The question here is at which biaxial strain in the (0001) plane the density of WS2 (P6_3/mmc) reaches 7.663 g/cm³, within 0.020 g/cm³. We answer it with SevenNet-l3i5+D3(BJ) calculations in SevenNet 0.13.0. We can run the calculation at 0, +1.5, +3 and +4.5 %, and at no other setting.

The first run, at 0 %, gives 7.835 g/cm³.

The result so far is too high, and stretching a crystal usually lowers its density. On that basis the search continues with +1.5 %, which returns 7.660 g/cm³.

Since this is within the tolerance, we stop here.

For reference, interpolating between runs gives about +1.47 % as the setting for exactly 7.663 g/cm³.